Using rev-vdW-DF2 in VASP 6.6.1, I searched for the share of Ge replaced by In at which Ge4S3O (Pm) has a lattice parameter a of 4.920 Å, with a tolerance of 0.020 Å. The calculations were limited to the settings 0, 6.25, 12.5 and 25 %. Any answer therefore refers to one of these values rather than to a point in between.

The search began with a run at 6.25 %, giving 4.487 Å. The value is below the target, but with only one result the direction is unclear, so I tried 12.5 % next, which gives 4.636 Å. A linear estimate based on the last two runs gives about 24.4 %. The nearest available setting is 25 %, and there the result is 4.923 Å. As this falls within the tolerance, no further runs were needed.

A summary of each run, in the sequence in which they were made, is given in the table below.

| share replaced (%) | a (Å) |
|---|---|
| 6.25 | 4.487 |
| 12.5 | 4.636 |
| 25 | 4.923 |